Control of the biaxial strain in the (0001) plane to set the volume per atom of SnPbTeS (R3m)

At which biaxial strain in the (0001) plane does SnPbTeS (R3m) attain a volume per atom of 27.98 Å³ (tolerance 0.02 Å³)? This is addressed with PBEsol calculations performed in VASP. Calculations are available only at the following settings: -1.5, -1, -0.5 and 0 %.

The first setting, -1.5 %, yields 27.83 Å³.

It is known that stretching a crystal usually gives it more volume. As the value so far is too low, the search moves to -0.5 %, which gives 28.10 Å³.

A linear fit to the two most recent results places the target near -0.94 %. At -1 %, the nearest setting available, the result is 27.97 Å³.

As this is within tolerance of the target value, no further runs are needed.